We have 14 crystals of four elements and want the one whose density is 5.049 g/cm³, give or take 0.400 g/cm³. Each candidate is calculated separately with PET-OMat-S in UPET.

The mean atomic mass of each candidate, known in advance, is listed here.

| candidate | mean atomic mass (u) |
|---|---|
| ZrHfNbN3 (I4mm) | 67 |
| TaNbSb2As2 (Cm) | 111 |
| NbV2SnO8 (Immm) | 37 |
| SrRu2PbO6 (Fm-3m) | 59 |
| FeCoNi2Pt4 (Pmmm) | 127 |
| Zn2Pb2TeSe3 (Fmm2) | 114 |
| MgTi2ZnO6 (R3) | 28 |
| YScAl2N4 (R3m) | 30 |
| ScAl2GaO6 (P-3m1) | 26 |
| Al6Co2RhRu3 (Cm) | 57 |
| CoCuSnBi (P3m1) | 113 |
| FeCoNi2B2 (Fmm2) | 42 |
| ScAl2GaN4 (I-4) | 28 |
| PdPt5SiGe2 (Amm2) | 139 |

What helps in picking candidates is that, for crystals of four elements, earlier results mostly pair a higher mean atomic mass with a higher density.

For PdPt5SiGe2, the first one tried, the density is 14.967 g/cm³.

Too high. A lower mean atomic mass should help, so MgTi2ZnO6 is next, with a mean atomic mass of 28 u, and it gives 4.396 g/cm³.

Drawing a straight line through the last two points, the target sits near a mean atomic mass of 35 u. The closest remaining crystal is NbV2SnO8, at 37 u, which gives 5.312 g/cm³.

So this crystal is the one, found after three runs.